### Choice of the biaxial strain in the (001) plane for a given mean nearest-neighbour distance of ZnRh2O4 (spinel)

This section finds the biaxial strain in the (001) plane that gives ZnRh2O4 (spinel) a mean nearest-neighbour distance of 2.0242 Å. The tolerance is 0.0010 Å. PBE calculations in VASP are used. The available settings are -2, -1, 0, +1 and +2 %. No other settings can be run.

We start at 0 %. The result is 2.0391 Å.
The value so far is too high. Since stretching a crystal usually moves its atoms apart, the next setting is -1 %. It gives 2.0310 Å.
A linear estimate from the last two runs puts the target near -1.8 %. We run at -2 %, the closest setting, and get 2.0237 Å.
This is within the tolerance, so the search ends.